Calculations with r2SCAN in VASP 6.6.1 were used to find the pressure that brought the volume per atom of ZrRu3N4 (Cmmm) to 10.180 Å³, within 0.020 Å³. The runs were limited to 0, 3, 6 and 12 GPa. No other settings were possible.

The first run, at 0 GPa, gave 10.287 Å³. Since the value was too high and pressure lowers the volume per atom, the setting was moved to 3 GPa. That run gave 10.189 Å³. This result was close enough to the target of 10.180 Å³, within the tolerance, and the search was finished.